**Screening crystals of three elements for a given density**

The aim is to find which of 11 crystals of three elements has a density of 6.7 g/cm³, within 0.1 g/cm³. The density is calculated with PBEsol in VASP 6.6.1, one candidate at a time. Each candidate's mean atomic mass is known beforehand and appears in the following table.

| candidate | structure | mean atomic mass (u) |
|---|---|---|
| NbInO4 | P-4m2 | 45.29 |
| BaNb3O6 | R3m | 51.20 |
| MnHg2Pb2 | Fmmm | 174.10 |
| Cd4TeSe3 | Pmm2 | 101.77 |
| BaMnO3 | P6_3mc | 48.05 |
| Pb2SeS | P4/nmm | 131.36 |
| VTl3Se4 | I-43m | 122.50 |
| Si5Ge2C3 | P3m1 | 32.17 |
| SrCo2P2 | I4/mmm | 53.49 |
| La2ZnSi | Amm2 | 92.82 |
| ZnCd2Te3 | Cmc2_1 | 112.17 |

Earlier results for crystals of three elements show that those with a higher mean atomic mass mostly have a higher density. This guides the choice of candidates.

The calculation for BaNb3O6, the first candidate, gives 7.0 g/cm³. The value exceeds the target. The next choice is NbInO4, which has a lower mean atomic mass of 45.29 u, and the calculation gives 6.7 g/cm³. This crystal meets the target of 6.7 g/cm³ within the tolerance, and the search ends after two runs.